This problem asks for the strain along a shortest lattice vector under uniaxial stress that brings the mean nearest-neighbour distance of WMoSe2S2 (single layer) to 2.4345 Å, within 0.0004 Å. Each run is a Stillinger-Weber calculation in LAMMPS. Calculations can be carried out only at the following settings: 0, +0.8, +1.6 and +3.2 %.

At 0 %, the first calculation yields 2.4285 Å.

The current value is too low. It is known that stretching a crystal usually moves its atoms apart, so the search continues with +1.6 %, which yields 2.4343 Å.

This result is acceptable within the tolerance, which ends the search.